# Adjusting strain along [001] under uniaxial stress to obtain a given minimum direct gap for HfSnO4 (P2_1/c)

The question is at which strain along [001] under uniaxial stress the minimum direct gap of HfSnO4 (P2_1/c) reaches 4.302 eV, within 0.005 eV. I answer it with HSE06@PBE calculations in GPAW. The crystal structures were relaxed beforehand with PBEsol. My calculations are restricted to the settings 0, +1, +2 and +3 %, so I cannot evaluate any value in between.

I start at 0 %. The result is 4.364 eV. I began at the extreme setting of the range. That result was above the target, which leaves only the settings on one side. With +2 % I get 4.302 eV. That meets the target of 4.302 eV within the tolerance, and the search ends after two runs.